We look for the pressure at which Nb3Ru4Mo (Pmmm) has a lattice parameter c of 6.89 Å, within 0.01 Å. All runs use r2SCAN in VASP. Calculations can be run at 0, 5, 10 and 20 GPa and at no other settings.

The first result, at 5 GPa, is 6.93 Å. So far the result is too high, and pressure usually shortens the lattice parameters. The search therefore moves to 10 GPa, giving 6.89 Å. This is close enough to the target, and the search ends after two runs.